The aim is to find, among 12 crystals that contain platinum, one with a density of 20.4 g/cm³, within a tolerance of 0.4 g/cm³. The calculations use optB86b-vdW in VASP and are done one candidate at a time.

The table below gives the mean atomic mass of every candidate, which is known beforehand.

| candidate | mean atomic mass (u) |
|---|---|
| LiPt (CsCl type) | 101.0 |
| Co3Pt (Cu3Au type) | 93.0 |
| Pt2W (I4/mmm) | 191.3 |
| FeCo2Pt (P2/m) | 92.2 |
| PtS2 (CdI2 type) | 86.4 |
| Pt2Mo (I4/mmm) | 162.0 |
| TaAg2Pt2 (Cm) | 157.4 |
| Pt2Si (I4/mmm) | 139.4 |
| CuPtSeO (R3m) | 88.4 |
| ZrPtSe2S2 (Pm) | 84.7 |
| CoPtO2 (R-3m) | 71.5 |
| LiCd2Pt (Heusler) | 106.7 |

For crystals that contain platinum, earlier results suggest that a higher mean atomic mass usually comes with a higher density, and the search follows this.

The first candidate is Co3Pt, whose density comes out at 12.9 g/cm³. Since the value falls short of the target, TaAg2Pt2 was taken next because of its higher mean atomic mass of 157.4 u. The result is 16.1 g/cm³. The value lies below the target. The next candidate, Pt2W, has a higher mean atomic mass of 191.3 u and yields 20.4 g/cm³. This is the crystal we were looking for, and the search ends here.